Out of 12 crystals of three elements, we want the one with a density of 10.799 g/cm³ within 0.300 g/cm³. The density comes from PBE calculations in Quantum ESPRESSO, done candidate by candidate.

We have the mean atomic mass for all candidates in hand. Here it is.

```
candidate                  mean atomic mass (u)
SrRuO3 (Imma)                                47
CrCdO2 (Cmmm)                                49
NbWSi (P-62m)                               102
Na3IO (Pm-3m)                                42
Ga2SbN (R3m)                                 69
Hf2PC (P-3m1)                               100
MgSnAs2 (P3m1)                               73
HfNb3N4 (Imm2)                               64
Sc2CO (P-6m2)                                29
HfTi2O6 (C2)                                 41
ScInN2 (Pmmn)                                47
CsPbF3 (cubic perovskite)                    79
```

To pick candidates we lean on earlier results for crystals of three elements: those with a higher mean atomic mass mostly have a higher density.

1. Our first calculation is for MgSnAs2: 4.240 g/cm³.
2. Since we fell short, we look for a higher mean atomic mass. NbWSi, at 102 u, gives 10.852 g/cm³.

This is close enough to the target of 10.799 g/cm³, and the search ends with this crystal after two runs.